### Finding a crystal with a set mean nearest-neighbour distance among crystals that contain magnesium

Which of 15 crystals that contain magnesium has a mean nearest-neighbour distance of 2.5329 Å, within 0.0200 Å? The search answers this by calculating one candidate at a time with PET-MAD-S 1.6+D3(BJ) in UPET. The candidates and their known mean atomic mass are listed below.

```
candidate      structure  mean atomic mass (u)
MgSc2S4           spinel                 34.64
Mg3HgSe2S2          Pmm2                 61.95
MgZnHgS3            P3m1                 64.41
MgSiAs2            I-42d                 50.56
Mg3CdTeS3           P3m1                 51.14
MgZn4SeS4            R3m                 49.30
MgCdTeS               Cm                 74.09
MgSbSe3              R-3                 76.60
CsMgBr3         P6_3/mmc                 79.39
MgPbSe2             P3m1                 97.36
Ca2Mg4Bi3P            Cm                 83.53
MgZn3Si2Ge2N8         P1                 33.37
Mg4SiGe           P4/mmm                 32.99
MgSe            wurtzite                 51.64
MgCl2          CdI2 type                 31.74
```

Within crystals that contain magnesium, the mean nearest-neighbour distance is mostly larger where the mean atomic mass is higher. This rule from earlier results directs the search.

The first run is for Mg3HgSe2S2. It gives 2.4949 Å. This is below the target. The next crystal is MgZnHgS3, whose mean atomic mass of 64.41 u is higher. It gives 2.4062 Å. MgZnHgS3 does not follow the rule of thumb. Its result lies further from the target. Clearly the mean atomic mass is not the whole story, and the search continues. A higher mean atomic mass is needed after this low result, and MgCdTeS, at 74.09 u, is calculated next, giving 2.5519 Å. This value is close enough to the target. No further crystal is checked.